The mean nearest-neighbour distance of TaNbN2 (Pm) depends on the share of N replaced by C. We look for the share of N replaced by C at which it equals 2.0770 Å, within 0.0040 Å. All runs use MACE-MPA-0 in MACE 0.3.16. The allowed settings are 0, 16.7, 66.7, 83.3 and 100 %, and no others.

Start with a run at 0 %. This gives 2.0684 Å. A first result below the target at the outermost setting leaves only one direction open. The search therefore turns to 66.7 % and finds 2.1353 Å. The target lies between the results at 0 % and 66.7 %. So we try 16.7 %, which lies between them. It gives 2.0777 Å. The tolerance is met. The search took three runs. The exact target of 2.0770 Å would correspond, by interpolation, to about 15.4 %.